Our task concerns BaAlGeH (P3m1). We look for the share of Ba replaced by Sr at which its entropy at 298 K is 27.9 J/(K·mol of atoms), within 0.1 J/(K·mol of atoms). The calculations use PET-OMAD-S and run in UPET. Keep in mind that only a few settings are available. They are 0, 33.3, 66.7 and 100 %.

We begin at 66.7 %. The first run gives 26.8 J/(K·mol of atoms). This value is too low. One run does not tell us which way to go. So we make a second run at 33.3 %, which gives 27.4 J/(K·mol of atoms). A linear estimate from the last two runs points to about 5 %. We cannot use that exact value. The closest setting is 0 %, and it gives 27.9 J/(K·mol of atoms). The target is reached at 0 %. The calculated value there is 27.9 J/(K·mol of atoms). We used three runs in total.